# Search among films that contain tellurium for a given surface energy

Search among 14 films that contain tellurium for a surface energy of 0.33 J/m², within 0.02 J/m². Each candidate is calculated separately with MACE-MPA-0+D3(BJ), using MACE. For each candidate, the mean nearest-neighbour distance is already available from previous calculations:

```
candidate	crystal structure	film	mean nearest-neighbour distance (Å)
CdHgTeSe(11-20)	R3m	6.8 Å	2.68
CdAg2SiTe4(100)	I-42m	9.4 Å	2.61
ZnTe(11-20)	wurtzite	8.7 Å	2.62
Al2TeC(11-20)	R3m	7.3 Å	2.10
MgCdTe2(11-20)	P3m1	4.6 Å	2.75
ZnHg4Te5(100)	I-4m2	7.0 Å	2.75
GaInTeS(100)	Pmn2_1	6.1 Å	2.57
RbAuTe(001)	Pmma	14.4 Å	2.96
MgCd4Te2Se3(11-20)	R3m	4.4 Å	2.62
MgHgTeSe(11-20)	R3m	6.7 Å	2.64
Zn4CdTeSe4(010)	Imm2	8.2 Å	2.47
SrTe(001)	rock salt	13.4 Å	3.27
HgTe(100)	zinc blende	11.5 Å	2.80
BaTeS2(100)	P-42_1m	3.6 Å	2.64
```

Among films that contain tellurium, a larger mean nearest-neighbour distance has mostly gone with a lower surface energy in earlier results. The search uses this as a guide. The search begins with MgCd4Te2Se3(11-20), which gives 0.36 J/m². Too high, so a larger mean nearest-neighbour distance is chosen: CdHgTeSe(11-20), at 2.68 Å. Result: 0.32 J/m². The tolerance is met, and the search ends with this crystal.